A crystal with a chosen volume per atom among crystals of space group R3m

Aim: find which of 9 crystals of space group R3m has a volume per atom of 29.3 Å³, within 0.6 Å³. The volume per atom is calculated with PBEsol in VASP 6.6.1, one candidate at a time.

Each candidate's mean atomic mass is already available:

```
candidate   mean atomic mass (u)
GeTe                       100.1
AlGaO3                      28.9
Ga2Sb2As3P                  79.8
NbPb2B                     129.5
Zn4PbTe4Se                 105.8
TaNbCN                      75.0
Zn3BeSeS3                   47.5
Ga4As3P                     66.8
In2Cd3O6                    60.3
```

Earlier results for crystals of space group R3m show a trend. Those with a higher mean atomic mass mostly have a larger volume per atom. This guides the choice of candidates.

Run 1 is for Ga2Sb2As3P. It gives 26.3 Å³. The last result is too low, so the search moves to a higher mean atomic mass. GeTe (100.1 u) gives 26.2 Å³. GeTe moved the value away from the target, against the rule of thumb. The mean atomic mass alone does not decide the result. The search continues. To raise the value, the search moves to a higher mean atomic mass and takes Zn4PbTe4Se (105.8 u), which gives 29.5 Å³. This crystal is the one sought. The search ends.